Among 12 crystals of three elements, we seek a crystal whose linear thermal expansion coefficient at 300 K equals 10.1 ×10⁻⁶/K to within 0.6 ×10⁻⁶/K. Candidates are calculated one after the other with PBEsol, using VASP. Earlier calculations provide the Debye temperature for all candidates. These values are collected below.

```
candidate              elastic Debye temperature (K)
Al3InSb4 (P-4m2)                               253.6
Al2InAs3 (Imm2)                                319.4
ScNiBi (half-Heusler)                          319.2
Hf3TaB8 (P6/mmm)                               706.4
AlB2N3 (Cmc2_1)                               1347.3
LuMg3Sc2 (P-3m1)                               302.8
ZrHfN2 (R-3m)                                  576.0
KSnBi (P6_3mc)                                 149.3
PbSnS2 (R-3m)                                  257.2
V2RuW (Heusler)                                455.0
BeAl2Rh3 (P-3m1)                               542.3
Ga3NiRu2 (P-3m1)                               422.7
```

In earlier results for crystals of three elements, the Debye temperature and the linear thermal expansion coefficient at 300 K mostly move in opposite directions, a higher Debye temperature corresponding to a smaller linear thermal expansion coefficient at 300 K. This trend directs the search.

Starting with BeAl2Rh3, one obtains 8.4 ×10⁻⁶/K. Too low a result calls for a lower Debye temperature. The candidate V2RuW, at 455.0 K, gives 6.0 ×10⁻⁶/K. Contrary to expectation, the calculation for V2RuW moves the result away from the target. The Debye temperature is therefore not decisive by itself. The search is continued. Since the value is too low, the search moves to a lower Debye temperature and takes PbSnS2 (257.2 K), which yields 20.8 ×10⁻⁶/K. A straight line through the two latest results reaches the target at a Debye temperature near 400.2 K. With 422.7 K, Ga3NiRu2 is the nearest remaining candidate and gives 10.3 ×10⁻⁶/K. The crystal thus meets the target of 10.1 ×10⁻⁶/K, and no further candidate is examined.